Screening crystals with the spinel structure that contain oxygen for a wanted elastic constant C44

Among 9 crystals with the spinel structure that contain oxygen, the goal is an elastic constant C44 of 71.32 GPa, within 2.00 GPa. Candidates are calculated individually with MACE-MPA-0 using MACE. Here is the mean nearest-neighbour distance for each candidate, taken from earlier calculations:

```
candidate  mean nearest-neighbour distance (Å)
Sc2CdO4                                 2.1455
Ga2CuO4                                 2.0015
PdRh2O4                                 2.0777
MgCr2O4                                 2.0013
Mg2SnO4                                 2.0239
Zn2SnO4                                 2.0378
HfZn2O4                                 2.0271
Al2CuO4                                 1.9365
In2CuO4                                 2.0984
```

To choose the next candidate, it helps that for crystals with the spinel structure that contain oxygen a larger mean nearest-neighbour distance has mostly gone with a lower elastic constant C44 in earlier results. Starting with Mg2SnO4, the calculated elastic constant C44 is 92.93 GPa. Since the result is too high, I moved to a crystal with a larger mean nearest-neighbour distance, namely PdRh2O4 (2.0777 Å), which gives 22.92 GPa. Drawing a straight line through the last two points, the target corresponds to a mean nearest-neighbour distance near 2.0405 Å. The nearest remaining crystal is Zn2SnO4 (2.0378 Å), which gives 70.81 GPa. That does it: Zn2SnO4 gives 70.81 GPa, close enough to 71.32 GPa. The search took three runs.